Notes on strain along [001] under uniaxial stress and the target minimum direct gap of K2MgHfO4 (C2/m)

Goal for K2MgHfO4 (C2/m): find the strain along [001] under uniaxial stress that gives a minimum direct gap of 3.84 eV, to within 0.01 eV. Runs are done in ABINIT at the PBEsol level. We can set up runs at -2, -1, 0, +1 and +2 % and at no other setting.

At +2 % the result is 3.88 eV.

Too high on the first run, which already used an extreme setting. The remaining choices all lie on one side. Trying +1 %: 3.84 eV.

Close enough to 3.84 eV. Stopped after two runs.